There are 11 crystals of space group I4/mmm to choose from. We want a shear modulus of 56.96 GPa, with a tolerance of 4.00 GPa. MACE 0.3.16 computes one candidate at a time with MACE-MPA-0. The mean nearest-neighbour distance of every candidate is known from earlier calculations. It is shown below.

```
candidate	mean nearest-neighbour distance (Å)
Sr4Bi2O	2.897
Sc2InN3	2.223
Ta2NbCo12W	2.553
RbLaBi	3.557
TaV4C5	2.049
Al3Mo	2.639
VCo3	2.488
ZrTiGe	2.666
Ba2TiO4	2.224
V7Ru	2.574
Co2Cu2Ru	2.495
```

For crystals of space group I4/mmm, mean nearest-neighbour distances and shear moduli mostly move in opposite directions in earlier results. So a larger mean nearest-neighbour distance points to a lower shear modulus. The choice follows this rule.

We start with RbLaBi. The result is 11.57 GPa. The value is too low. We choose Sr4Bi2O, whose mean nearest-neighbour distance is smaller, at 2.897 Å. It returns 25.76 GPa. The result lies below the target. So we move to a smaller mean nearest-neighbour distance. Al3Mo, with 2.639 Å, gives 81.87 GPa. The linear estimate from the last two results is a mean nearest-neighbour distance of about 2.754 Å. The closest remaining candidate is ZrTiGe, with 2.666 Å. Its result is 56.99 GPa. That is the crystal we wanted. The search took four runs.